To find the strain along [0001] under uniaxial stress at which the volume per atom of AlGa2In3N6 (P31m) comes to 13.804 Å³ within 0.020 Å³, we ran MACE-MPA-0 calculations in MACE 0.3.16. The possible settings were -3, -1.5, 0, +1.5 and +3 %, and runs were restricted to these.

The first run, at -1.5 %, gave 13.491 Å³. Because stretching a crystal usually gives it more volume and the last result was too low, the next setting followed directly: +1.5 %. Its run gave 13.698 Å³. A straight line through the last two runs reached the target at about +3.0 %. The nearest available setting was +3 %, which gave 13.817 Å³. It lay within the tolerance, and the search stopped there.